## Finding a target minimum direct gap within crystals of three elements

The question is which of 10 crystals of three elements reaches a minimum direct gap of 3.412 eV, within 0.100 eV. I compute the candidates one by one with PBEsol in GPAW 26.7.0. The mean atomic mass of each candidate is already known and is listed below.

```
candidate,structure,mean atomic mass (u)
HfGeO4,Pc,52.52
LiNO3,R-3c,13.79
MgTiO3,Pnma,24.03
Zn2AsI,P3m1,83.15
ZnIn2S4,spinel,60.47
TiPdGe,half-Heusler,75.64
Na3AsSe4,I-43m,57.47
HgAl2Se4,I-4,81.49
Cd3HgS4,P3m1,83.26
Mg2PbSe3,P-3m1,82.12
```

I chose candidates with this in mind: among crystals of three elements, earlier results show that the minimum direct gap is mostly smaller where the mean atomic mass is higher.

For MgTiO3, the first candidate, I get 2.465 eV. Too low, so next comes LiNO3 with a lower mean atomic mass of 13.79 u, giving 3.366 eV. This crystal meets the target of 3.412 eV, which ends the search.